### Fermi velocity of MoSiC2 (P3m1) as a function of biaxial strain in the (0001) plane

Target: a Fermi velocity of 3.372 ×10⁵ m/s ± 0.020 ×10⁵ m/s for MoSiC2 (P3m1). Setting varied: biaxial strain in the (0001) plane. Method: PBE in the unnamed plane-wave code. Runs are available only at 0, +0.8, +1.6 and +2.4 %.

At 0 %, the starting point, the result is 3.654 ×10⁵ m/s. A run at one limit of the range gave a value that is too high. The search can only move inward from there. Next comes +1.6 %, with a result of 3.384 ×10⁵ m/s. The value falls inside the tolerance, and the search ends here.